Calculations with MACE-MPA-0 in MACE are used to find the biaxial strain in the (001) plane at which Al2SbAs (P-4m2) has a volume per atom of 26.587 Å³, within 0.050 Å³. Calculations can be performed at -2, -1, 0, +1 and +2 % only.

The search starts at 0 %, where the result is 26.355 Å³.
The result is too low, and because stretching a crystal usually gives it more volume, the search moves to +2 %. This run gives 26.777 Å³.
A straight line through the last two runs reaches the target at about +1.1 %. The nearest available setting is +1 %, which gives 26.579 Å³.
This is within the tolerance of the target, and the search ends after three runs.